The question is at which pressure the Fermi velocity of SnGeSiC (Pmm2) reaches 9.339 ×10⁵ m/s, within 0.060 ×10⁵ m/s. We answer it with PBEsol calculations in SIESTA 5.4.2. Any run has to use one of 0, 5, 10 and 15 GPa. Settings in between are not available.

Run one, at 0 GPa: 8.121 ×10⁵ m/s.

The first run used a setting at the end of the range. Its result was too low. Only settings on one side remain. The next run uses 5 GPa. It gives 8.777 ×10⁵ m/s.

From the last two runs, a straight line gives about 9.3 GPa. Closest available is 10 GPa, which gives 9.087 ×10⁵ m/s.

Fit a straight line to the last two results and the target lands at roughly 14.1 GPa. At 15 GPa, the nearest setting, we get 9.302 ×10⁵ m/s.

That is inside the tolerance. No further runs are needed.